Setting the maximum zone-centre phonon frequency without LO shift of Al3Ga3SbAs5 (P3m1) by biaxial strain in the (0001) plane

I ran PET-OMat-S in UPET to find the biaxial strain in the (0001) plane at which Al3Ga3SbAs5 (P3m1) reaches a maximum zone-centre phonon frequency without LO shift of 361.34 cm⁻¹. The tolerance was 0.70 cm⁻¹. I can only run it at -2, -1, 0, +1 and +2 %.

The first run, at 0 %, gives 362.91 cm⁻¹.

That is too high. One run doesn't show which way to go, so I made a second one at +2 %. It gives 356.87 cm⁻¹.

The target is bracketed by 0 % and +2 %. A run at +1 %, between the two, gives 359.39 cm⁻¹.

The target of 361.34 cm⁻¹ lies between the results for 0 % and +1 %. These two are neighbouring settings. Neither result is within the tolerance. The closer one is 0 %, with 362.91 cm⁻¹. A straight line between the two results would reach the target at about +0.4 %.